Setting the lattice parameter a of In2CdO4 (spinel): a search over share of In replaced by Ga

In2CdO4 (spinel): the share of In replaced by Ga is sought at which the lattice parameter a equals 8.655 Å within 0.030 Å. Runs use MACE-MPA-0+D3(BJ) in MACE 0.3.16. Runs are available only at 0, 25, 50, 75 and 100 %.

Run 1 at 25 % yields 9.116 Å. The value is too high, and one run does not show the direction. A second run at 75 % gives 8.817 Å. Right direction, too short a step. The next run, at 100 %, gives 8.671 Å. The result lies within tolerance. Total: three runs.